Selection of indium-doped crystals that contain fluorine by change in volume per atom

The question considered here is which of 8 indium-doped crystals that contain fluorine has a change in volume per atom of -1.406 %, within 0.200 %. The change in volume per atom is calculated for one candidate at a time with MACE-MPA-0 in MACE 0.3.16. The distance to the site's neighbours of each candidate, known from earlier calculations, is listed in the table below.

| candidate | crystal structure | defect | mean distance to neighbours (Å) |
|---|---|---|---|
| BaZnSbF | P4/nmm | In-doped, cell of 32 atoms | 2.899 |
| TiNF | I4_1md | In-doped, cell of 30 atoms | 2.165 |
| CaCdF4 | R-3m | In-doped, cell of 24 atoms | 2.301 |
| CaPbF4 | R-3m | In-doped, −1% biaxial strain in the (0001) plane, cell of 24 atoms | 2.427 |
| CdPtF6 | R-3 | In-doped, cell of 32 atoms | 2.099 |
| LaLuF6 | P2/m | In-doped, cell of 32 atoms | 2.324 |
| CaAlF5 | C2/c | In-doped, cell of 28 atoms | 2.089 |
| Rb2KCrF6 | Fm-3m | In-doped, cell of 40 atoms | 2.095 |

The selection is guided by a trend found earlier for indium-doped crystals that contain fluorine: those with a larger distance to the site's neighbours tend to have a smaller change in volume per atom. The first calculation concerns In-doped TiNF, and the result is 3.715 %. The value lies above the target. The search therefore turns to In-doped CaPbF4, whose distance to the site's neighbours of 2.427 Å is larger, and obtains -1.309 %. This crystal is the one sought, and the search concludes after two runs.